### Finding the share of Ga replaced by Hg that gives Ga2AsP (P-4m2) the wanted lattice parameter a

The question is at which share of Ga replaced by Hg the lattice parameter a of Ga2AsP (P-4m2) reaches 3.973 Å, within 0.003 Å. I answered it with SevenNet-l3i5 calculations in SevenNet 0.13.0. We can only run at 0, 5, 12.5 and 25 %, which means the closest match among those is the best we can report.

Starting at 12.5 %, the result is 4.008 Å. That's too high, and from one run there's no telling which way to go, so the second run is at 5 %. It gives 3.985 Å. The linear estimate from the last two runs is about 1.1 %. I used the nearest available setting, 0 %, and got 3.973 Å. This one is inside the tolerance, which ends the search.

All of the runs mentioned so far are collected here, oldest first:

| share replaced (%) | a (Å) |
|---|---|
| 12.5 | 4.008 |
| 5 | 3.985 |
| 0 | 3.973 |